**Search among crystals that contain arsenic for a specified minimum direct gap**

The question addressed here is which of 12 crystals that contain arsenic reaches a minimum direct gap of 1.14 eV, with a tolerance of 0.08 eV. It is answered by calculating the minimum direct gap with LAK in VASP 6.6.1, candidate by candidate. Relaxation of the crystal structures had been carried out beforehand with r2SCAN. The table below gives the known mean atomic mass for every candidate.

| candidate | structure | mean atomic mass (u) |
|---|---|---|
| AlIn5As4P2 | Pmm2 | 80 |
| AlGa2Sb2As | Imm2 | 81 |
| Al8As5P3 | P2 | 43 |
| In8As5P3 | Amm2 | 87 |
| Ga3SbAs2 | Cm | 80 |
| AlGa3Sb2As2 | Cmm2 | 79 |
| SrMg2As2 | P-3m1 | 57 |
| Ag3AsS4 | I-42m | 66 |
| B6AsN5 | Cm | 17 |
| Al3In2Sb2As3 | R3m | 78 |
| Al2SbAs | Pmm2 | 63 |
| Al5SbAs3P | Cm | 51 |

In earlier results for crystals that contain arsenic, those with a higher mean atomic mass have, for the most part, a smaller minimum direct gap. The selection of candidates takes this into account. The search begins with AlGa3Sb2As2, for which the calculated minimum direct gap is 0.80 eV. This lies below the target. With its lower mean atomic mass of 66 u, Ag3AsS4 is calculated next and gives 1.09 eV. This crystal therefore meets the target of 1.14 eV within the tolerance and is the one sought.